The task is to find the pressure for which the lattice parameter c of TaAlCu (Amm2) equals 8.3720 Å, allowing 0.0050 Å. Runs are done with PET-OMAD-S in UPET. The available settings are 0, 2, 4 and 6 GPa. No runs are possible between or beyond them.

First run at 0 GPa: 8.4641 Å.

As the value is too high and pressure usually shortens the lattice parameters, the search moves to 2 GPa. This gives 8.4316 Å.

A straight line through the last two runs reaches the target at about 5.7 GPa. Nearest available setting is 6 GPa, which gives 8.3704 Å.

This is close enough to 8.3720 Å, so the search ends here, after three runs.

The table below gives every run, in the order carried out.

| pressure (GPa) | c (Å) |
|---|---|
| 0 | 8.4641 |
| 2 | 8.4316 |
| 6 | 8.3704 |